## Search over biaxial strain in the (110) plane for a target volume per atom in BeS (zinc blende)

This search aimed to find the biaxial strain in the (110) plane that brings the volume per atom of BeS (zinc blende) to 14.47 Å³, within 0.03 Å³. All runs used PBEsol in Quantum ESPRESSO. The possible settings were -1.5, -0.75, 0, +0.75 and +1.5 %, and runs were restricted to these.

The search began at 0 %. The result was 14.14 Å³. Because stretching a crystal usually gives it more volume and the last result was too low, the next setting followed directly: +0.75 %. Its run gave 14.30 Å³.

Drawing a straight line through the last two results put the target near +1.55 %. The closest setting we could use was +1.5 %. It gave 14.47 Å³. That result met the target of 14.47 Å³, and no further runs were made.